The pressure required for Ga2O3 (R-3c) to have a mean nearest-neighbour distance of 1.941 Å, within a tolerance of 0.001 Å, is found through a series of PBE calculations in ABINIT 10.8.3. Calculations are available only at the settings 0, 1.5, 3 and 6 GPa.

At 0 GPa, the initial run gives 1.951 Å. It is known that pressure usually brings the atoms closer together. As the result so far is too high, the search moves to 1.5 GPa, where the value is 1.946 Å. A straight line through the last two runs reaches the target at about 3.0 GPa. The nearest available setting is 3 GPa, which gives 1.941 Å. The result therefore matches the target of 1.941 Å within the tolerance, and no further runs are needed.